Using UPET with PET-OMat-S, we vary the biaxial strain in its plane for BiSbTe2Se (single layer) until its film height comes to 7.11 Å, within 0.01 Å. Runs are possible only at 0, +0.5, +1 and +1.5 %, so the answer is limited to these settings.

We start at 0 % and obtain 7.23 Å.

Run one was made at the edge of the available settings. Its value was too high, which leaves settings on one side only. Setting +1 % comes next and gives 7.15 Å.

Drawing a straight line through the last two points gives about +1.50 %. The nearest setting we can use, +1.5 %, yields 7.11 Å.

That meets the target of 7.11 Å within the tolerance. The search ends after three runs.